## Screening crystals of space group R3m that contain phosphorus for a target minimum direct gap

The search is for a crystal among 13 crystals of space group R3m that contain phosphorus whose minimum direct gap is 0.48 eV within 0.10 eV. Calculations with PBEsol in GPAW 26.7.0 are done for one candidate at a time.

For each candidate, formation energy is already known from earlier calculations and is listed here:

| candidate | formation energy (eV/atom) |
|---|---|
| KPO3 | −2.0054 |
| Zr2Co2SbP | −0.9133 |
| AgPO3 | −1.1639 |
| Al8Sb3AsP4 | −0.3195 |
| Ca3AsPO8 | −2.5834 |
| K4CdAsP | −0.3676 |
| InCdPS | −0.4224 |
| Mg2PCl | −0.8411 |
| K4MgAsP | −0.3606 |
| NaBiPI | −0.5547 |
| NaInPI | −0.5834 |
| ScCdPS | −0.8275 |
| AlBPN | −0.7923 |

For crystals of space group R3m that contain phosphorus, earlier results show that a higher formation energy mostly goes with a smaller minimum direct gap. This was used to guide the choice.

1. Starting with InCdPS, a value of 0.66 eV is found.
2. To bring the result down, Al8Sb3AsP4 was tried, having a higher formation energy of −0.3195 eV/atom. It gives 0.50 eV.

This is therefore the crystal that was being looked for, with the target of 0.48 eV met within tolerance.